This section asks which share of As replaced by P gives AlGaIn2As4 (Cm) an estimated Vickers hardness of 5.13 GPa, within 0.05 GPa, and answers it with PET-OMAD-S calculations in UPET. Calculations can be done at 0, 25, 75 and 100 % and at no other setting.

The first run, at 25 %, gives 4.58 GPa. Too low as it stands, the result leaves the direction open, so a second run is made at 0 %, giving 4.38 GPa.

By a linear estimate from the last two runs, the target lies at about 94 %. The next run is at 100 %, the nearest available setting, and gives 5.30 GPa. A linear estimate from the last two runs puts the target at about 82 %. The nearest available setting, 75 %, gives 5.03 GPa. The results for the adjacent settings 75 % and 100 % enclose 5.13 GPa, yet each lies outside the tolerance. The closest result belongs to 75 % and amounts to 5.03 GPa. Joining the two results by a straight line gives an estimate of about 84 % for the target.

For reference, the runs are listed below in the sequence in which they were performed.

| share replaced (%) | estimated Vickers hardness (GPa) |
|---|---|
| 25 | 4.58 |
| 0 | 4.38 |
| 100 | 5.30 |
| 75 | 5.03 |